It was to be determined at which pressure the linear thermal expansion coefficient at 300 K of LaAgSb2 (P4/nmm) comes to 8.6 ×10⁻⁶/K within 0.2 ×10⁻⁶/K. Calculations were performed with VASP at the PBEsol level. The accessible settings are restricted to 0, 2, 4 and 8 GPa, and no runs are possible at any other value.

The search was started at 4 GPa. The result was 10.6 ×10⁻⁶/K. The first value lies above the target. To establish which way to proceed, a second run was carried out at 2 GPa. The result was 12.0 ×10⁻⁶/K.

A linear estimate from the two most recent runs gives about 6.9 GPa. Since 8 GPa is the nearest available setting, it was used. The result was 8.7 ×10⁻⁶/K. The target of 8.6 ×10⁻⁶/K is thus met within the tolerance, and the search is ended after three runs.